The question for this entry: which of 9 crystals of two elements has a minimum direct gap of 1.7 eV, within 0.1 eV? We calculate the minimum direct gap with HSE06 in VASP 6.6.1, one candidate at a time. Before these calculations, all structures had been relaxed with rev-vdW-DF2.

Each candidate's mean atomic mass is known in advance and given below.

```
candidate	structure	mean atomic mass (u)
SiC	wurtzite	20.0
GaTe	R3m	98.7
WS2	P6_3/mmc	82.7
ZrSe2	CdI2 type	83.1
WTe2	P6_3/mmc	146.3
AlN	P6_3/mmc	20.5
PbS	P6_3mc	119.6
SrO	P4/nmm	51.8
CdS	NiAs type	72.2
```

A useful guide for crystals of two elements: in earlier results, a higher mean atomic mass mostly came with a smaller minimum direct gap. We choose candidates with this in mind.

1. For SrO, the first candidate, the minimum direct gap is 4.8 eV.
2. The result is above the target. We move to a higher mean atomic mass and pick PbS (119.6 u), which gives 0.8 eV.
3. From the two latest results, a straight line gives a mean atomic mass of roughly 104.3 u. Among those left, GaTe is nearest with 98.7 u, and its result is 1.1 eV.
4. Below target, so we go to ZrSe2, whose mean atomic mass is lower at 83.1 u. Result: 1.8 eV.

That meets the target of 1.7 eV within the tolerance, and the search stops here.